My target is a mean nearest-neighbour distance of 1.9914 Å for Ga3PN2 (P6_3mc), with a tolerance of 0.0020 Å. I vary the pressure and calculate each setting with MACE-MPA-0 in MACE 0.3.16. I have set up calculations at 0, 1.5, 3 and 6 GPa only. Settings between these values are not possible.

I started at 0 GPa, which gives 2.0303 Å. The value so far was too high. Since pressure usually brings the atoms closer together, I moved to 3 GPa, on the side this points to, and obtained 2.0091 Å. Drawing a straight line through the last two results, I estimate the target at roughly 5.5 GPa. I ran the closest available setting, 6 GPa, and got 1.9926 Å. This meets the target within the tolerance, so I concluded the search after three runs.